## How the strain normal to the plane of Ge3N4 (I-43d) depends on biaxial strain in the (111) plane: status of the search

This part concerns Ge3N4 (I-43d). Using PBEsol calculations in VASP, I search for the biaxial strain in the (111) plane at which its strain normal to the plane is -0.651 %, give or take 0.070 %. I can only run calculations at the following settings: -1.5, -0.75, +0.75 and +1.5 %.

I started at -1.5 %, which gives 0.700 %.

The value so far was too high. Since a crystal that is stretched in a plane usually gets thinner across it, I moved to -0.75 %, on the side this points to, and obtained 0.352 %.

From a straight line through the two most recent points, the target should be near +1.41 %. Running at +1.5 %, the closest available setting, gives -0.665 %.

That is close enough to the target of -0.651 %, and the search ends here.